### Crystals of space group C2/m screened by Debye temperature

Target: a Debye temperature of 630.60 K ± 20.00 K. Candidates: 10 crystals of space group C2/m. Method: PET-OMAD-S+D3(BJ), UPET 0.3.1, one candidate per run.

The mean nearest-neighbour distance of each candidate is known from earlier calculations and is listed below.

```
candidate    mean nearest-neighbour distance (Å)
Mg3Bi2S2Cl8                               2.5795
Sc4AlInN6                                 2.1586
Sc2GaIn3N6                                2.1957
YSc2InN4                                  2.2514
Cd3Bi2S2Cl8                               2.5933
Sc3Ga2N5                                  2.1318
Sc5AlN6                                   2.1631
Sc2AlInN4                                 2.1394
Sb4Te3Se3                                 2.8605
ScGa2In3N6                                2.1718
```

Within crystals of space group C2/m, the mean nearest-neighbour distance and the Debye temperature have so far tended to move in opposite directions, those with a larger mean nearest-neighbour distance mostly having a lower Debye temperature. This informs the selection.

The calculation of Sc4AlInN6, as first candidate, yields 779.76 K. Too high. Moving to a larger mean nearest-neighbour distance, the search takes YSc2InN4, whose mean nearest-neighbour distance is 2.2514 Å, and obtains 644.05 K. This crystal meets the target of 630.60 K, which concludes the search after two runs.